Finding a crystal with a given net spin moment per atom among crystals of space group Cmmm

Which of 17 crystals of space group Cmmm has a net spin moment per atom of 0.283 μB, within 0.060 μB? To answer this, PBEsol calculations are run in Quantum ESPRESSO 7.5 on one candidate after another. The geometries were taken from an earlier relaxation with PBE. The density of states near the Fermi level of each candidate, known from earlier calculations, is listed in the table below.

```
candidate	DOS within 0.2 eV of the Fermi level (states/eV per atom)
Co2PtRh	1.30
NbVO4	0.59
V2S5	0.53
Fe2NiPt	0.65
FeCo2Ni	0.92
Ni3Pd	1.71
VWO4	0.49
CoNi2Cu	1.30
FeNiPdPt	1.03
HfVO4	0.59
VGeO4	0.51
CoNi2Pd	1.42
TiTaO4	0.56
Fe5Ni3	0.80
TiVO4	0.48
FeCoPd2	0.95
Co2PdPt	1.23
```

Among crystals of space group Cmmm, earlier results show that those with a higher density of states near the Fermi level mostly also have a larger net spin moment per atom. This trend guided the choice of candidates. The first calculation is made for V2S5 and gives 0.114 μB. The value falls short of the target, and the search therefore moves to a higher density of states near the Fermi level. For Fe2NiPt, with a density of states near the Fermi level of 0.65 states/eV per atom, the result is 1.648 μB. A linear estimate from the two most recent results places the target near a density of states near the Fermi level of 0.54 states/eV per atom. Among the crystals left, TiTaO4, with 0.56 states/eV per atom, is closest and yields 0.097 μB. Since the result lies below the target, the next candidate should have a higher density of states near the Fermi level. This is NbVO4, with 0.59 states/eV per atom, and its calculation gives 0.313 μB. This crystal therefore meets the target of 0.283 μB, and no further candidates need to be examined.